## Finding a target maximum atomic spin moment among crystals of space group R3

I look among 12 crystals of space group R3 for one with a maximum atomic spin moment of 0.47 μB, within 0.10 μB. Each candidate is calculated separately with PBE in CP2K. I took crystal structures that had already been relaxed with PBEsol. For each candidate, the density of states near the Fermi level is known from earlier work, and I collect the values in the following table.

```
candidate   DOS within 0.2 eV of the Fermi level (states/eV per atom)
Mn3MoGe4                                                         0.55
TaCr2AlSe6                                                       0.38
CrNiBi2O6                                                        0.80
MnCr3Si4                                                         0.72
Fe3RuSn4                                                         0.92
MnFeSb2O6                                                        0.32
Co3MoGe4                                                         0.76
FeCo3Si4                                                         0.57
VAl2BiO6                                                         0.51
Sc2FeRuO6                                                        0.49
Mn2FeAuO6                                                        0.31
NbCr2AlSe6                                                       0.32
```

To pick candidates, I rely on what earlier results show for crystals of space group R3: those with a higher density of states near the Fermi level mostly have a smaller maximum atomic spin moment.

I start with Mn2FeAuO6. The calculation gives 3.85 μB. This is too high, so I take a crystal with a higher density of states near the Fermi level next: Co3MoGe4, whose density of states near the Fermi level is 0.76 states/eV per atom. It gives 0.54 μB. With this result I have found the crystal I was looking for.